## Finding the biaxial strain in the (100) plane that gives SrRuO3 (C2/m) its wanted strain normal to the plane

The task: find the biaxial strain in the (100) plane that gives SrRuO3 (C2/m) a strain normal to the plane of 3.5 %, within 0.3 %. We use MACE-MPA-0 in MACE. The available runs use -2, -1, +1 and +2 %, and nothing lies in between.

We start at +1 % and obtain -1.5 %. At this point the value is too low. The next run uses -1 %, because a crystal that is stretched in a plane usually gets thinner across it, and it gives 1.7 %. A straight line through the last two runs reaches the target at about -2.1 %. The nearest available setting is -2 %, and it gives 3.3 %. That is close enough to the target of 3.5 %, and the search ends here.